We search for the thickness of a hydrogen-capped film with (110) faces at which the minimum direct gap of SiSn (zinc blende) reaches 3.009 eV within 0.060 eV, using GLLB-SC calculations in GPAW 26.7.0. We relax all crystal structures with PBE before these calculations. The available settings are limited to 4.3, 6.4, 8.6 and 10.7 Å.

The search begins at 6.4 Å, which gives 2.318 eV. Since one run alone does not reveal the direction and the value is too low, we try 4.3 Å next and obtain 3.017 eV. This value is within the tolerance, which ends the search.